The question is which of 10 crystals that contain tin has a mean nearest-neighbour distance of 2.0459 Å, within 0.0400 Å. I answer it by calculating the candidates one after another with MACE-MPA-0 in MACE 0.3.16.

Here is the mean atomic mass of every candidate, known in advance.

```
candidate            mean atomic mass (u)
WSnO5 (C2)                          54.65
Sn5Sb (Cm)                         119.22
Ge2SnSe3 (Cm)                       83.48
ZrTiSn2O6 (Amm2)                    47.25
SnSb7 (R3m)                        121.38
HfSn (P2_13)                       148.60
SiGeSn2O8 (C2/m)                    38.84
KSn2BiO6 (Pmm2)                     58.15
CoCu2Pd3Sn6 (P-3m1)                101.46
CaCu3Sn4O12 (Im-3)                  44.88
```

I used a trend from earlier results for crystals that contain tin. Those with a higher mean atomic mass mostly also have a larger mean nearest-neighbour distance.

The first candidate is HfSn, with a mean nearest-neighbour distance of 2.9210 Å.

The value is above the target. I therefore chose KSn2BiO6, with its lower mean atomic mass of 58.15 u, and got 2.1662 Å.

From a linear estimate over the last two runs, the mean atomic mass should be about 43.73 u. The closest remaining candidate is CaCu3Sn4O12 at 44.88 u, which gives 2.0519 Å.

With this result, I have found the crystal I was looking for, after three runs.